For TiC (rock salt), the biaxial strain in the (001) plane is varied until the Drude plasma energy comes within 0.02 eV of 3.58 eV. All runs use rev-vdW-DF2 in VASP. No setting other than -1.2, 0, +1.2 and +2.4 % is open for a run.

The first run, at 0 %, gives 3.53 eV. This is too low. One run does not show which way to go, so a second run is made at +1.2 %. It gives 3.48 eV.

A straight line through the last two runs reaches the target at about −1.2 %. The nearest available setting is −1.2 %. It gives 3.61 eV. Between −1.2 % and 0 % there is no further setting. The target of 3.58 eV lies between their two results. Each misses it by more than the tolerance. The closer is −1.2 %, giving 3.61 eV. A linear estimate places the target near −0.8 %.